The task is to find the biaxial strain in the (001) plane that brings the minimum direct gap of CaTe (rock salt) to 2.17 eV within 0.01 eV. To this end, calculations were performed with PBEsol+D3(BJ) in GPAW. The runs are restricted to -3.6, -2.4, -1.2 and 0 %, and no other settings are available.

The initial run was made at −2.4 % and produced 2.26 eV.

The result lies above the target. Since one run alone does not indicate the direction of change, a further calculation was performed at −3.6 %. It gave 2.16 eV.

This lies within the tolerance of the target, and the search is concluded after two runs.

Between the runs, an interpolation places the exact value of 2.17 eV at about −3.48 %.